A prescribed band gap for Li2ZrF6 (P-31m) and the biaxial strain in the (0001) plane required to reach it

The following question is considered: at which biaxial strain in the (0001) plane is a band gap of 10.366 eV obtained for Li2ZrF6 (P-31m), within 0.001 eV? It is answered by calculations with PBE0@PBE in GPAW. The crystal structures had been relaxed beforehand with PBEsol. The settings open to calculation are restricted to -1, -0.5, 0, +0.5 and +1 %.

The first run, at 0 %, gives 10.339 eV. Because the value is too low and the direction of the required change is not yet known, a second calculation is performed at -0.5 %. The result is 10.366 eV. Since this falls within the tolerance, the search is complete, two runs having been made.